# A search of films with (10-10) faces for a target surface energy

In this example we ask which of 11 films with (10-10) faces has a surface energy of 2.630 J/m², within 0.100 J/m². The surface energy is calculated for one candidate at a time, using SevenNet-l3i5+D3(BJ) in SevenNet. Earlier calculations have already given the mean nearest-neighbour distance of every candidate. These values are collected in the following table.

\begin{tabular}{lrrr}
\hline
candidate & crystal structure & film & mean nearest-neighbour distance (Å) \\
\hline
AlP(10-10) & wurtzite & 6.7 Å & 2.312 \\
GaInS3(10-10) & R32 & 7.3 Å & 2.360 \\
AlN(10-10) & wurtzite & 13.5 Å & 1.853 \\
InSb(10-10) & wurtzite & 7.9 Å & 2.832 \\
ZnTe(10-10) & P6\_3mc & 12.4 Å & 2.582 \\
Si5PbC6(10-10) & P31m & 14.4 Å & 1.877 \\
Na2MgPb(10-10) & P6\_3/mmc & 13.4 Å & 3.069 \\
CdS(10-10) & wurtzite & 10.9 Å & 2.493 \\
CsCdBr3(10-10) & P6\_3/mmc & 19.8 Å & 2.992 \\
Al5GaN6(10-10) & P31m & 4.7 Å & 1.838 \\
InN(10-10) & wurtzite & 6.1 Å & 2.086 \\
\hline
\end{tabular}

Within films with (10-10) faces, earlier results show that the surface energy is mostly lower when the mean nearest-neighbour distance is larger. This observation guides the choice that follows. We begin with InN(10-10). Its surface energy comes out as 1.408 J/m². Because this is too low, the next run is for Al5GaN6(10-10), a crystal with a smaller mean nearest-neighbour distance (1.838 Å). It yields 2.739 J/m². If we draw a straight line through the last two results, we expect the target near a mean nearest-neighbour distance of 1.858 Å. The closest remaining crystal is AlN(10-10) (1.853 Å), which yields 2.608 J/m². This is the crystal we were looking for, and the search ends here after three runs.